# Finding the share of Cd replaced by Hg that gives ZnCd4Te5 (Cm) a chosen volume per atom

We want the volume per atom of ZnCd4Te5 (Cm) at 32.964 Å³, within 0.010 Å³. Calculations with PET-OMAD-S in UPET tell us which share of Cd replaced by Hg achieves this. The answer has to come from a fixed set of settings, because runs are possible only at 0, 25, 62.5, 87.5 and 100 %.

We begin at 100 %, which gives 33.180 Å³.

Our first choice is the setting at one end of the range, and the result is too high. Only one side is left to search. We continue with 62.5 %, which gives 33.068 Å³.

If we draw a straight line through the last two results, it hits the target near 28 %. At 25 %, the nearest setting, we obtain 32.962 Å³.

With this value inside the tolerance, the search is complete after three runs.